**Worked example: choosing from crystals that contain aluminium by formation energy**

The task is to find, among 13 crystals that contain aluminium, a crystal whose formation energy is -1.8004 eV/atom within 0.0700 eV/atom. Each candidate is calculated in turn with PBE, using Quantum ESPRESSO 7.5.

Earlier calculations have provided the mean nearest-neighbour distance for every candidate. These are collected in the following table.

| candidate | mean nearest-neighbour distance (Å) |
|---|---|
| AlGa2InSb4 (R3m) | 2.712 |
| Al2RuBiO6 (R3) | 1.953 |
| AlIn5Sb6 (P3m1) | 2.822 |
| Sc3Al3Ga2N8 (P3m1) | 1.967 |
| AlCu (NiAs type) | 2.596 |
| Nb3AlCN3 (Pmm2) | 2.133 |
| Cs3NbAl2Si3 (P-62m) | 3.001 |
| LaAlO3 (cubic perovskite) | 2.067 |
| AlGaIn2As3P (R3m) | 2.516 |
| Al2GaIn2N5 (R3m) | 1.966 |
| Sc2AlGaN4 (Pm) | 1.970 |
| AlWN2 (P6_3/mmc) | 2.081 |
| YSc3AlN5 (R3m) | 2.239 |

Previous results for crystals that contain aluminium suggest that a larger mean nearest-neighbour distance generally accompanies a higher formation energy. The choice of candidate is guided by this.

Starting with AlWN2, the calculation gives -0.5012 eV/atom. The result is above the target. The next candidate should have a smaller mean nearest-neighbour distance, and Al2RuBiO6, at 1.953 Å, gives -1.8016 eV/atom. So this is the crystal we were seeking, and no further candidates need be examined.